The mean nearest-neighbour distance of YMnAl (P4/nmm) is to be brought to 2.595 Å, within 0.004 Å, by a suitable choice of thickness of a film with (100) faces. The calculations use PET-OMat-S in UPET. The choice is limited to 4.2, 6.3, 8.4 and 10.5 Å, since these are the only settings at which runs can be made.

A first run is made at 8.4 Å. It gives 2.603 Å. The value is too high, but one run alone does not show the direction. A run at 10.5 Å follows and gives 2.627 Å.

That step was in the wrong direction. The next run is at 6.3 Å, on the opposite side, and yields 2.593 Å. This meets the target of 2.595 Å within the tolerance, and no further runs are needed.